Using GPAW with PBE, candidates among 14 crystals that contain titanium are calculated one by one until one has a minimum direct gap of 1.64 eV, within 0.08 eV.

Listed here: formation energy for every candidate, taken from earlier calculations.

| candidate | formation energy (eV/atom) |
|---|---|
| TiSiO4 (C222_1) | -2.8310 |
| Sr2HfTiO6 (P4/mcc) | -3.2013 |
| TiWO5 (Pmm2) | -2.4093 |
| Ba3Ti2SnO9 (P4/mmm) | -2.7561 |
| Zr2HfTiO8 (Cmmm) | -3.2951 |
| TiMnO3 (R-3) | -2.3734 |
| SrTiAl2O6 (P-3m1) | -2.7071 |
| TiPtGe (half-Heusler) | -0.8542 |
| Sr2TiPbO6 (Amm2) | -2.3414 |
| HfTi2GeO8 (P2/m) | -2.7263 |
| ZrHfTi2O8 (P-4m2) | -3.1020 |
| Zr2HfTiS8 (C222) | -1.3814 |
| TiCu4S4 (I-42m) | -0.6193 |
| TiO2 (rutile) | -2.9965 |

Earlier results for crystals that contain titanium show that those with a higher formation energy mostly have a smaller minimum direct gap. This guides the choice.

Starting with SrTiAl2O6, the minimum direct gap comes out at 0.92 eV. To bring the value up, Zr2HfTiO8 is chosen (formation energy -3.2951 eV/atom, lower). Result: 2.55 eV. Drawing a straight line through the two latest points gives a formation energy of roughly -2.9668 eV/atom. TiO2, with -2.9965 eV/atom, is nearest and yields 1.85 eV. Linear estimate: target at a formation energy near -2.9069 eV/atom. Of the remaining candidates, TiSiO4 at -2.8310 eV/atom comes closest. Result: 3.84 eV. The result for TiSiO4 moved away from the target, against the rule of thumb. So the formation energy is not all that counts. Since the value is too high, a crystal with a higher formation energy is chosen next. This is HfTi2GeO8, with -2.7263 eV/atom, and it gives 1.68 eV. It meets the target of 1.64 eV. This is the crystal sought.